In this section, 15 films with (110) faces were searched for one with an ionisation energy of 4.69 eV to within 0.10 eV. The runs were made one after another with r2SCAN in GPAW.

The table below lists the band gap of the candidates, taken from earlier calculations.

```
candidate       crystal structure                    film  band gap (eV)
YN(110)                 rock salt                  10.3 Å           0.94
AgGaS2(110)                 I-42d                   4.1 Å           2.91
BiVO4(110)               I4_1/amd                   5.2 Å           3.64
ZnS(110)              zinc blende                   9.5 Å           2.96
AlCuS2(110)                 I-42d                   7.4 Å           2.08
GaP(110)              zinc blende                  11.7 Å           1.46
TiRuTe(110)          half-Heusler                  10.7 Å           0.39
Ba2CaMoO6(110)              Fm-3m                   8.8 Å           2.17
Al2SbAs(110)                    –  9 Å, As at the surface           1.18
Ge(110)                      Ia-3         4.9 Å, H-capped           1.73
HgS(110)              zinc blende                  16.7 Å           0.57
BeS(110)              zinc blende                  20.7 Å           3.35
InCuSe2(110)                I-42d                   8.1 Å           0.89
AlN(110)                rock salt                  15.7 Å           1.67
MgSnAs2(110)                I-42d                   8.6 Å           1.13
```

Previous results had indicated that, among films with (110) faces, a larger band gap usually meant a higher ionisation energy, and candidates were chosen with this in view. Starting with ZnS(110), the calculation gave 6.28 eV. Since the result was too high, the search moved to AlN(110), a crystal with a smaller band gap of 1.67 eV. Its value was 4.73 eV. The crystal examined last was accordingly the one being looked for.